Of 13 crystals that contain gallium, which reaches an effective electron mass of 0.198 mₑ (tolerance 0.010 mₑ)? Each candidate is calculated in turn with optB88-vdW in SIESTA. The structures used here were first relaxed with PBE. Known band gap per candidate, taken from previous calculations:

| candidate | structure | band gap (eV) |
|---|---|---|
| Sc2AlGaO6 | Cm | 2.7 |
| AlGa3In2P6 | Pm | 1.1 |
| Al5GaN6 | P31m | 3.8 |
| AlGaInP3 | Imm2 | 1.4 |
| AlGa2In3P6 | Pm | 1.0 |
| LiGaS2 | R3m | 0.6 |
| YScGa2N4 | R3m | 0.7 |
| AlGa2BN4 | Pm | 2.9 |
| Ga2Se3 | Cc | 1.0 |
| ScAlGa2N4 | R3m | 1.2 |
| Ga2O3 | R-3c | 2.2 |
| GaInP2 | P3m1 | 0.6 |
| ScAl2Ga3N6 | Cm | 2.8 |

Among crystals that contain gallium, those with a larger band gap have mostly had a larger effective electron mass in earlier results. The choice follows this trend. For GaInP2, calculated first, the result is 0.067 mₑ. Being below the target, this result points to a crystal with a larger band gap. AlGaInP3, whose band gap is 1.4 eV, gives 0.138 mₑ. From a linear estimate the target lies at a band gap of about 2.1 eV. Ga2O3, with 2.2 eV, comes nearest of those left and gives 0.203 mₑ. That matches the target within tolerance. The search ends with this crystal.